# Volume per atom of Ga4TeSe3 (P3m1) as a function of share of Se replaced by S

The search determines the share of Se replaced by S at which the volume per atom of Ga4TeSe3 (P3m1) reaches 23.52 Å³ to within 0.10 Å³, using PBE+D3(BJ) calculations in the unnamed plane-wave code. The runs are restricted to 0, 33.3, 50, 83.3 and 100 %.

Run one, at 83.3 %, gives 23.90 Å³. The value is too high, and one run does not show which way to go, so 33.3 % is tried next: 25.02 Å³. That step moved away from the target, so the search turns to 100 %, with 23.53 Å³. This is within the tolerance of the target, and the search ends.

The runs described above are listed below in the order performed.

| share replaced (%) | volume per atom (Å³) |
|---|---|
| 83.3 | 23.90 |
| 33.3 | 25.02 |
| 100 | 23.53 |